The bulk modulus across crystals that contain phosphorus: finding a match to a target

We have 11 crystals that contain phosphorus and want one with a bulk modulus of 49.95 GPa, give or take 3.00 GPa. The bulk modulus is obtained from r2SCAN calculations in the unnamed plane-wave code, for one candidate after another. We already have the volume per atom for each candidate from previous calculations:

```
candidate	volume per atom (Å³)
BPO4 (I-4)	10.509
Ga4SbAsP2 (Amm2)	22.886
In3AsP2 (P3m1)	26.642
WP (WC type)	14.460
Al3PN2 (P3m1)	13.265
InPS4 (I-4)	24.951
Al2InAs2P (P3m1)	23.804
Ga4SbAsP2 (Pm)	22.916
In5Bi2P3 (I-4m2)	30.369
In3As2P (Imm2)	27.544
In4SbAsP2 (Cm)	28.660
```

Among crystals that contain phosphorus, a larger volume per atom has mostly gone together with a lower bulk modulus in earlier results, and we use this to choose.

For the first candidate, Al2InAs2P, the calculation gives 73.17 GPa. That is too high, so next we take a crystal with a larger volume per atom: In3AsP2, whose volume per atom is 26.642 Å³. It gives 64.60 GPa. The value exceeds the target, so we turn to a crystal with a larger volume per atom. For In4SbAsP2, at 28.660 Å³, the result is 57.12 GPa. Too high. The next candidate, In5Bi2P3, has a larger volume per atom (30.369 Å³) and gives 51.81 GPa. That matches 49.95 GPa within the tolerance, so this crystal is the one sought, found after four runs.